We wish to know the biaxial strain in the (0001) plane at which the volume per atom of Ga4Se3S (P3m1) comes to 24.094 Å³, give or take 0.060 Å³. Calculations with PBE+D3(BJ), carried out in GPAW, will settle the question. We are restricted to the settings -2, -1, 0, +1 and +2 %, since runs are possible at these and at no others.

Starting at 0 %, the result is 23.790 Å³. Our value is too low at this stage. Since stretching a crystal usually gives it more volume, the next setting to try is +1 %, and it gives 24.110 Å³.

This is within the tolerance, so the search stops here. Interpolated between the runs, the setting for exactly 24.094 Å³ comes out at about +0.95 %.